At which biaxial strain in the (001) plane does the density of La2C3 (I-43d) reach 6.266 g/cm³, within 0.010 g/cm³? We answer this with PET-MAD-S 1.6 calculations in UPET. Only the settings -1.6, -0.8, 0, +0.8 and +1.6 % are available for runs.

The first run, at 0 %, gives 6.127 g/cm³.

So far the result is too low. It is known that stretching a crystal usually lowers its density, so -0.8 % is the next setting to try. It gives 6.197 g/cm³.

A linear estimate from the last two points puts the target near -1.59 %. We run at -1.6 %, the closest setting, and get 6.267 g/cm³.

This is within tolerance: -1.6 % gives 6.267 g/cm³ against a target of 6.266 g/cm³, after three runs.

Below is the full list of runs described above, in chronological order.

```
strain (%)  density (g/cm³)
0                     6.127
-0.8                  6.197
-1.6                  6.267
```